The runs below search 8 crystals that contain cadmium for one whose minimum direct gap is 3.8 eV, allowing 0.1 eV either way. Each run covers one candidate and uses HSE06 in the unnamed plane-wave code. Before these calculations, all structures were relaxed with a different method, PBE. The following table shows the mean atomic mass of all candidates, known in advance.

| candidate | structure | mean atomic mass (u) |
|---|---|---|
| AlInCdO4 | R3m | 45.5 |
| CdHgTeSe | P3m1 | 129.9 |
| Cd2Sb2O7 | C2/m | 52.8 |
| Cd2As2O7 | C2/m | 44.2 |
| Mg3CdGe4O8 | Pm | 37.7 |
| Cd3TeS2 | P3m1 | 88.2 |
| CdRh2O4 | spinel | 54.6 |
| Cd2P2O7 | C2/m | 36.3 |

Within crystals that contain cadmium, previous results show an opposite trend between the two properties: as the mean atomic mass increases, the minimum direct gap mostly decreases. The next candidate is chosen with this in mind. The first candidate is AlInCdO4, and its minimum direct gap comes out as 2.5 eV. Too low, so the next choice is Cd2P2O7, whose mean atomic mass is lower (36.3 u). The result is 5.2 eV. A linear estimate from the last two results places the target near a mean atomic mass of 41.1 u. The closest remaining candidate is Cd2As2O7, at 44.2 u. It gives 3.8 eV. This is the crystal that was looked for, found after three runs.